I used PBE in VASP to find which of 11 crystals of space group P6_3/mmc reaches a density of 4.29 g/cm³. The tolerance was 0.50 g/cm³, and each run covered one candidate.

For all candidates, the mean atomic mass is known beforehand:

```
candidate  mean atomic mass (u)
W3Se                        158
BaCaP3                       54
AlC                          19
RuS2                         55
FePt                        125
Nb2O                         67
Al3H                         20
CdTe                        120
ScC2                         23
LiRe3                       141
CsRu3                       109
```

For crystals of space group P6_3/mmc, earlier results link the two properties. Those with a higher mean atomic mass mostly have a higher density. I picked candidates on that basis.

The search began with Nb2O. That gives 8.15 g/cm³.

That is too high. So the next candidate has a lower mean atomic mass: ScC2, at 23 u. It gives 4.20 g/cm³.

So this is the crystal that meets 4.29 g/cm³.